Of 14 crystals of two elements, which reaches a Debye temperature of 1197 K, within 40 K? Calculations with r2SCAN in GPAW answer this, one candidate at a time. Values of the mean nearest-neighbour distance, taken from earlier calculations, are listed for all candidates.

| candidate | structure | mean nearest-neighbour distance (Å) |
|---|---|---|
| LuZn | CsCl type | 2.994 |
| Zn2Ge | antifluorite | 2.580 |
| ZnS | rock salt | 2.532 |
| CuCl | zinc blende | 2.328 |
| SrPb2 | CdI2 type | 3.182 |
| Mg3P | Cu3Au type | 2.983 |
| LaAl2 | cubic Laves | 3.040 |
| TlSe | I4/mcm | 2.891 |
| LiPb | P4/mmm | 3.070 |
| AlRu | CsCl type | 2.590 |
| NaPt2 | cubic Laves | 2.811 |
| NbS | NiAs type | 2.572 |
| SiC | wurtzite | 1.886 |
| ScB2 | P6/mmm | 2.053 |

For crystals of two elements, earlier results link a larger mean nearest-neighbour distance to a lower Debye temperature in most cases. The choice follows this rule.

1. NaPt2 is calculated first and gives 298 K.
2. The value lies below the target, so SiC is chosen for its smaller mean nearest-neighbour distance, 1.886 Å. It yields 1184 K.

This meets the target within the tolerance, so the search ends here with this crystal.